### Searching crystals that contain magnesium for a target band gap

This page records a search among 13 crystals that contain magnesium for a band gap of 4.0 eV, with a tolerance of 0.1 eV. Each candidate is calculated in turn with LDA in CP2K.

Earlier calculations provide the mean nearest-neighbour distance for every candidate, shown here.

```
candidate           mean nearest-neighbour distance (Å)
MgAl (R-3m)                                        2.98
NaMgSb (P4/nmm)                                    2.95
Mg3SeS2 (I-4m2)                                    2.47
MgSn3O4 (Amm2)                                     2.09
MgAg2SiSe4 (I-42m)                                 2.40
Mg2ZnCd2Te5 (R3m)                                  2.73
MgSiAs2 (I-42d)                                    2.41
Mg4Bi2Se (P4/mmm)                                  2.87
CaMg2SbAs (P3m1)                                   2.78
MgAl2H8 (P-3m1)                                    1.62
Mg2ZnCdTe4 (Cm)                                    2.70
MgCd2Se2S (Imm2)                                   2.51
Mg5ZnSeS5 (P2)                                     2.40
```

Previous results for crystals that contain magnesium point to a trend: a larger mean nearest-neighbour distance mostly comes with a smaller band gap. The search follows this trend.

For CaMg2SbAs, the first candidate, the calculated band gap is 1.1 eV. This is below the target, so we move to a crystal with a smaller mean nearest-neighbour distance, namely MgAl2H8 (1.62 Å), which gives 4.0 eV. This crystal is the one sought, which ends the search after two runs.